We sought the biaxial strain in the (010) plane at which the density of ZrSnO4 (Cmmm) reaches 6.23 g/cm³ within 0.02 g/cm³, using rigid-ion Morse calculations in LAMMPS 22 Jul 2025. Calculations are available only at the following settings: -3, -2, -1 and 0 %.

An initial calculation at -3 % yields 6.43 g/cm³. Because stretching a crystal usually lowers its density, a value that is too high indicates on which side the target lies. The next run was therefore made at -2 % and yielded 6.33 g/cm³. Drawing a straight line through the two most recent runs gives an estimate of about -1.0 %. The nearest setting available is -1 %, which yields 6.22 g/cm³. With the target of 6.23 g/cm³ reproduced within the tolerance, the search is complete.